This part asks at which biaxial strain in the (0001) plane the density of Ge5Sn3 (P3m1) comes to 5.28 g/cm³, with a tolerance of 0.01 g/cm³. To answer this, calculations were run with PBE in CP2K. Calculations can only be carried out at the following settings: -1, -0.5, 0, +0.5 and +1 %.

The first run, at +0.5 %, gives 5.16 g/cm³. The current result is too low. From physics it is known that stretching a crystal usually lowers its density. Following this, the next run used 0 % and gave 5.20 g/cm³. A linear estimate from the last two runs gives about −1.00 %. The next run is therefore made at −1 %, the nearest available setting, and gives 5.29 g/cm³. With this value inside the tolerance, the search is finished.